To see at which share of Nb replaced by Ta NbAsP (Cm) attains a volume per atom of 16.982 Å³, within 0.010 Å³, we run a sequence of calculations with PET-MAD-S 1.6 in UPET 0.3.1. We should keep in mind that runs can only be made at the following settings: 0, 25, 50, 75 and 100 %.

Starting at 75 %, we find 17.045 Å³. The value is above the target. With a single point the direction is not yet known, so a second run follows at 25 %. It gives 17.174 Å³. Treating the last two runs as lying on a straight line, the target falls at about 99 %. At 100 %, the nearest available setting, we find 16.980 Å³. With this the target of 16.982 Å³ is reached within the tolerance, and the search ends after three runs.